The question here is which of 9 crystals of space group R32 has a band gap of 5.171 eV, within 0.200 eV. The band gap is calculated one candidate at a time with HSEsol in the unnamed plane-wave code. The crystal structures used here had been relaxed beforehand with a different method, PBE. Each candidate's mean atomic mass is known in advance and appears in the table below.

```
candidate  mean atomic mass (u)
YScO3                      36.4
YInO3                      50.3
TaInO3                     68.8
YAlO3                      32.8
InPO3                      38.8
BaSc2ZrO6                  41.4
BaSc2HfO6                  50.2
BaSc2TiO6                  37.1
ScGaO3                     32.5
```

Among crystals of space group R32, the band gap has mostly been found to decrease as the mean atomic mass becomes higher in earlier results, so this helped decide which candidate to try next.

Starting with TaInO3, the band gap comes out as 0.245 eV. The result lies below the target, so InPO3 is tried next, as its mean atomic mass is lower (38.8 u). It gives 1.799 eV. Since the result is below the target, a crystal with a lower mean atomic mass is chosen next. This is ScGaO3, whose mean atomic mass is 32.5 u, and it gives 5.260 eV. This result is close enough to the target of 5.171 eV, so the search ends with this crystal after three runs.